For PdTe2 (CdI2 type), the pressure is varied until the linear thermal expansion coefficient at 300 K reaches 12.14 ×10⁻⁶/K, within 0.08 ×10⁻⁶/K. Each value comes from PBEsol in VASP 6.6.1. The calculations can be run at 0, 0.5, 1 and 2 GPa and at no other settings.

At 0 GPa, the calculation gives 12.49 ×10⁻⁶/K. 0.5 GPa is tried next and gives 12.10 ×10⁻⁶/K. It was the only direction left, because the first run used an extreme setting and its value was too high. That is close enough to the target of 12.14 ×10⁻⁶/K, and no further runs are needed. An interpolation between the runs puts the exact value of 12.14 ×10⁻⁶/K at about 0.449 GPa.